## The density of Al3GaS4 (I-42m) as a function of pressure, with a search for a target value

For Al3GaS4 (I-42m), I want the pressure that puts the density at 3.47 g/cm³, within 0.03 g/cm³. The runs use PBEsol in the unnamed code. I could only run the calculations at 0, 2.5, 5 and 7.5 GPa.

The first run, at 0 GPa, gives 2.95 g/cm³. So far the result is too low, and pressure raises the density. I therefore tried 5 GPa next and got 3.31 g/cm³. A linear estimate from the last two runs puts the target near 7.2 GPa, so I run at 7.5 GPa, the closest available setting. It gives 3.46 g/cm³. With this, the search is done. The result is within the tolerance, and it took three runs.